We sought the biaxial strain in the (110) plane at which the mean nearest-neighbour distance of SiC (zinc blende) reaches 1.8952 Å, within 0.0008 Å, using PBEsol calculations in GPAW. Runs are available at 0, +1, +2 and +3 % and at no other settings.

We began at 0 %, which yields 1.8899 Å. The value obtained so far is too low. Since stretching a crystal usually moves its atoms apart, the next run was made at +2 %, which gives 1.9012 Å.

A linear estimate based on the last two points places the target near +0.9 %. We therefore ran at +1 %, the closest setting available, and obtained 1.8956 Å. As this falls within the tolerance, the search stops, having taken three runs in total.